Target: a mean nearest-neighbour distance of 2.453 Å, within 0.030 Å. Candidates: 13 crystals that contain zinc. Method: r2SCAN in the unnamed plane-wave code, one calculation per candidate.

Here is the mean atomic mass of every candidate, which is known beforehand.

```
candidate	structure	mean atomic mass (u)
ZnBeS2	R3m	34.63
Zn2Ge2Sb3P	C2	84.03
MgZn2CdS4	P3m1	49.46
Zn2CdHgTe4	R3m	119.27
Mg2ZnCdSe4	I-42m	67.79
Zn3HgS4	Pm	65.62
ZnHg3Se4	P-43m	122.88
SrZnOsO4	I4mm	58.18
Mg2ZnCdO4	P4/mmm	36.30
ZnGeO2	P4/nmm	42.50
Zn3Au	Cu3Au type	98.28
Ba2ZnAsN	P2_1/m	85.79
ZnPbTe2	I4/mcm	131.94
```

In earlier results for crystals that contain zinc, a larger mean nearest-neighbour distance mostly came with a higher mean atomic mass, so the mean atomic mass serves as a guide.

The first candidate is ZnPbTe2, with a mean nearest-neighbour distance of 2.881 Å. Too high, so the next pick has a lower mean atomic mass. That is Zn2Ge2Sb3P, at 84.03 u, and it comes out at 2.468 Å. This crystal fits the target, and the search ends here.